## Candidates for a target volume per atom among crystals that contain germanium

This memo records a search among 14 crystals that contain germanium for a volume per atom of 18.3 Å³ within 0.4 Å³, calculating one candidate at a time with PBE in VASP.

The mean atomic mass of each candidate is already known and is listed below.

| candidate | mean atomic mass (u) |
|---|---|
| NbGeAsO6 (P312) | 37.38 |
| Ge5As3 (Pm-3m) | 73.49 |
| Ge5C7 (P3m1) | 37.27 |
| TaGeC2 (P3m1) | 69.40 |
| ZrHf2GeO8 (P-42m) | 54.07 |
| Co2SiGe (P2_1) | 54.65 |
| Hf2GeSnO8 (Cmm2) | 56.36 |
| Al2Ga2GeO8 (Cm) | 30.31 |
| ErCoGe3 (Cmmm) | 88.82 |
| SiGe2Pb (I-42d) | 95.14 |
| LuFe4Ge2 (Pnnm) | 77.66 |
| V3Mn3Si2Ge (Ima2) | 49.60 |
| ZnFe6Ge (P2/m) | 59.13 |
| HoFe6Ge6 (Cmcm) | 71.98 |

For crystals that contain germanium, earlier results show that those with a higher mean atomic mass mostly have a larger volume per atom. The next candidate is chosen on this basis.

First run: NbGeAsO6, giving 12.6 Å³.

Since the value falls short of the target, ZnFe6Ge is chosen next for its higher mean atomic mass of 59.13 u. Result: 12.3 Å³.

The value for ZnFe6Ge is further from the target than before, which the rule of thumb does not predict. Other factors besides the mean atomic mass apply, and the search proceeds. To raise the value, a crystal with a higher mean atomic mass is taken: ErCoGe3, at 88.82 u. Its result is 18.0 Å³.

This crystal is the one sought. The search is complete.